Which of 11 films with (010) faces has an electron affinity of 2.7 eV, within 0.1 eV? We calculate the electron affinity for one candidate at a time, with PBEsol in VASP 6.6.1.

Earlier calculations give the band gap of each candidate. The table lists them.

| candidate | crystal structure | film | band gap (eV) |
|---|---|---|---|
| Ge3Te2S(010) | Cm | 4.0 Å | 0.7 |
| CaAgSb(010) | Pnma | 9.1 Å | 0.4 |
| Ga2Se3(010) | Cc | 17.5 Å | 1.2 |
| SrF2(010) | Pnma | 3.8 Å | 6.9 |
| CdSbS2Br(010) | C2/m | 3.9 Å | 2.4 |
| AlInP2(010) | Cm | 6.0 Å | 1.2 |
| Al4SbAs2P(010) | Cm | 4.1 Å | 1.8 |
| InAlN2(010) | Cm | 8.3 Å | 1.1 |
| Sr3P4(010) | Fdd2 | 12.9 Å | 0.9 |
| BaCl2(010) | Pnma | 4.7 Å | 5.7 |
| Sc2TiSiO7(010) | Cm | 13.0 Å | 3.8 |

Earlier data on films with (010) faces show a trend. Those with a larger band gap mostly have a smaller electron affinity. We let this trend guide the search.

1. Candidate one is CdSbS2Br(010). The calculation gives 3.9 eV.
2. The result lies above the target. The next candidate needs a larger band gap. We take BaCl2(010) (5.7 eV) and get 2.1 eV.
3. The value falls short. We choose Sc2TiSiO7(010), whose band gap of 3.8 eV is smaller. The calculation yields 2.5 eV.

The search ends here without a match. The results so far and the search rule place the wanted band gap between 2.4 eV and 3.8 eV. No untried candidate falls in that range. The closest result is that of Sc2TiSiO7(010), with 2.5 eV.